Which of 11 films with (11-20) faces had a surface energy of 2.31 J/m², within 0.10 J/m²? The surface energy was calculated for one candidate at a time with PET-MAD-S 1.6 in UPET. Previous calculations supplied the starting point, namely the mean nearest-neighbour distance of each candidate, listed here.

| candidate | crystal structure | film | mean nearest-neighbour distance (Å) |
|---|---|---|---|
| GaAgO2(11-20) | R-3m | 7.5 Å | 1.9490 |
| GeSn2Te2Se(11-20) | P3m1 | 6.4 Å | 2.7309 |
| Ag2F(11-20) | CdI2 type | 7.4 Å | 2.4214 |
| HfTiCN(11-20) | R3m | 9.5 Å | 2.0868 |
| WN(11-20) | wurtzite | 7.2 Å | 1.9655 |
| TaMoCN(11-20) | P3m1 | 8.8 Å | 2.0885 |
| La2Se2S(11-20) | P-6m2 | 4.6 Å | 2.8097 |
| TiWC(11-20) | P3m1 | 4.5 Å | 2.0449 |
| LiNbO3(11-20) | R3c | 7.7 Å | 1.8677 |
| GaAlN2(11-20) | R3m | 9.4 Å | 1.8588 |
| AlGa2P3(11-20) | P3m1 | 9.7 Å | 2.3376 |

The choice of candidates drew on a pattern seen earlier in films with (11-20) faces: where the mean nearest-neighbour distance was larger, the surface energy was mostly lower.

The first candidate was WN(11-20), with a surface energy of 1.60 J/m².

That was too low, so the next candidate had a smaller mean nearest-neighbour distance: GaAlN2(11-20), with 1.8588 Å. It gave 2.24 J/m².

This was the crystal in question, since its value lay within the tolerance of the target.